The question is which of 16 crystals that contain sulfur has a band gap of 0.89 eV, within 0.05 eV. I calculate the band gap with GLLB-SC in GPAW 26.7.0, one candidate at a time. The geometries are those relaxed with PBE+D3(BJ), a separate step with another method.

Here is the known mean atomic mass of every candidate.

<table>
<tr><th>candidate</th><th>mean atomic mass (u)</th></tr>
<tr><td>TiSn2SeS5 (P3m1)</td><td>58.28</td></tr>
<tr><td>ZrHf3Se7S (Cm)</td><td>100.96</td></tr>
<tr><td>MgCdS10 (C2/m)</td><td>38.11</td></tr>
<tr><td>HfSeS (Pm)</td><td>96.51</td></tr>
<tr><td>Pt2SnS6 (P-31m)</td><td>77.91</td></tr>
<tr><td>W2SeS3 (P-3m1)</td><td>90.47</td></tr>
<tr><td>Sb2TeSeS (R3m)</td><td>96.43</td></tr>
<tr><td>ZrHfSe3S (Pm)</td><td>89.78</td></tr>
<tr><td>WSeS (R3m)</td><td>98.29</td></tr>
<tr><td>Al2SeS (P3m1)</td><td>41.25</td></tr>
<tr><td>HfSn4S10 (P-3m1)</td><td>64.93</td></tr>
<tr><td>GaIn3Se2S2 (P3m1)</td><td>79.53</td></tr>
<tr><td>Hf3Se2S4 (C2/m)</td><td>91.29</td></tr>
<tr><td>WMoSeS3 (Cm)</td><td>75.82</td></tr>
<tr><td>ZrHfSeS3 (P3m1)</td><td>74.14</td></tr>
<tr><td>SnSeS (Pm)</td><td>76.58</td></tr>
</table>

Earlier results for crystals that contain sulfur show that those with a higher mean atomic mass mostly have a smaller band gap, and I use that to guide the choice. For WMoSeS3, the first candidate, the band gap comes out at 1.30 eV. That is too high, so I take a crystal with a higher mean atomic mass next: W2SeS3, whose mean atomic mass is 90.47 u. It gives 1.09 eV. Since the result lies above the target, I pick WSeS, whose mean atomic mass is higher at 98.29 u. It gives 1.28 eV. WSeS goes the wrong way, contrary to the rule of thumb. The mean atomic mass alone does not decide the result. Since the result lies above the target, I pick ZrHf3Se7S, whose mean atomic mass is higher at 100.96 u. It gives 0.90 eV. That is within the tolerance, so this is the crystal the search was for.